Tuning the mean nearest-neighbour distance of SnO (single layer) by share of O replaced by S

For SnO (single layer), which share of O replaced by S gives a mean nearest-neighbour distance of 2.1918 Å within 0.0200 Å? Calculations with PBEsol in GPAW 26.7.0 decide. Only the settings 25, 50, 75 and 100 % are available for calculation.

Starting at 100 %: 2.5577 Å. Since the first run already sat at an end of the range and came out too high, every remaining candidate lies on one side of it. Next: 75 %. Result: 2.3431 Å. Estimate (straight line, last two runs): 57 %. Available setting closest to it: 50 %, with 2.2557 Å. The last two runs, joined by a straight line, put the target near 32 %. Run at 25 %, the closest available: 2.1864 Å. The result lies within the tolerance around the target 2.1918 Å. The search stops after four runs.